Locating the biaxial strain in its plane that yields a desired film height for GeBi2Te2S2 (single layer)

For GeBi2Te2S2 (single layer), we vary the biaxial strain in its plane until the film height matches 10.273 Å to within 0.008 Å, calculated with PBEsol in Quantum ESPRESSO 7.5. Runs can be carried out only at 0, +0.5, +1 and +1.5 %, with no intermediate settings.

At +1 %, the initial calculation yields 10.324 Å. The value is too high. To learn which way to move, a second run at +1.5 % is made, giving 10.268 Å. This lies within the tolerance, and the search ends after two runs. Between the runs, the exact value of 10.273 Å corresponds to about +1.455 %.